The question here is which thickness of a film with (110) faces brings the mean nearest-neighbour distance of YRh (CsCl type) to 2.839 Å, within 0.008 Å. I ran PET-MAD-S 1.6 in UPET 0.3.1 to find it. The available runs cover 4.8, 9.6, 14.4 and 19.1 Å and nothing in between.

At 14.4 Å the result is 2.880 Å.

The result lies above the target. I do not yet know which way to go, so I try 19.1 Å, which gives 2.899 Å.

Since the last step took the value away from the target, I go to 9.6 Å instead. It gives 2.842 Å.

This lies close enough to the target of 2.839 Å, and I stopped after three runs.

The table below gives every run, in the order in which I ran them.

| thickness (Å) | mean nearest-neighbour distance (Å) |
|---|---|
| 14.4 | 2.880 |
| 19.1 | 2.899 |
| 9.6 | 2.842 |